# Choosing the biaxial strain in the (0001) plane for a set in-plane stress in Ga4InSb3P2 (R3m)

The question is which biaxial strain in the (0001) plane brings the in-plane stress of Ga4InSb3P2 (R3m) to −1.9 GPa within 0.2 GPa. It is answered by runs with PET-OMat-S in UPET 0.3.1. The available settings are limited to -1.5, -0.75, +0.75 and +1.5 %.

The search begins at +1.5 %, which gives 1.7 GPa. So far the value is too high. It is known that more stretching needs more tensile stress. This points to −0.75 % as the next setting. The result is −0.9 GPa. By a straight line through the last two results, the target lies at about −1.62 %. The nearest setting available is −1.5 %. There the result is −1.8 GPa. This meets the target of −1.9 GPa. The search took three runs.

All runs are listed below in the order they were made.

| strain (%) | in-plane stress (GPa) |
|---|---|
| 1.5 | 1.7 |
| −0.75 | −0.9 |
| −1.5 | −1.8 |